**Finding the pressure that gives In2Au (antifluorite) a chosen volume per atom**

At what pressure does the volume per atom of In2Au (antifluorite) reach 22.66 Å³, within 0.05 Å³? Calculations with PBEsol in VASP answer this. Only 0, 1, 2, 3 and 4 GPa are open to calculation.

At 0 GPa, the result is 23.27 Å³. The value so far is too high. Since pressure lowers the volume per atom, the next setting is 2 GPa. It gives 22.67 Å³. That is within the tolerance, so no further run is needed. Total: two runs.